Looking for the strain along [111] under uniaxial stress that gives ZnAl2O4 (spinel) the wanted volume per atom

Goal for ZnAl2O4 (spinel): find the strain along [111] under uniaxial stress at which its volume per atom reaches 9.84 Å³, within 0.01 Å³. We calculate this with SevenNet-l3i5 in SevenNet. The available settings are limited to 0, +0.75, +1.5 and +2.25 %, and the answer must be sought among these.

At 0 % the first run comes out at 9.76 Å³. The value so far is too low. Since stretching a crystal usually gives it more volume, the next run uses +1.5 %, which gives 9.85 Å³. This falls within the tolerance of the target, and the search ends after two runs. If we interpolate between the runs, the exact value of 9.84 Å³ falls at about +1.333 %.